Biaxial strain in the (010) plane as a means to set the density of AlGa2InP4 (Cm)

At which biaxial strain in the (010) plane does the density of AlGa2InP4 (Cm) come to 3.69 g/cm³, within 0.01 g/cm³? This is answered with PBE in VASP. Runs are available only at -2, -1, 0, +1 and +2 %.

A first run is made at 0 %. The result is 3.80 g/cm³. So far the value is too high. It is known that stretching a crystal usually lowers its density. The search therefore moves to +2 %, which gives 3.69 g/cm³. That is within the tolerance, so no further run is needed.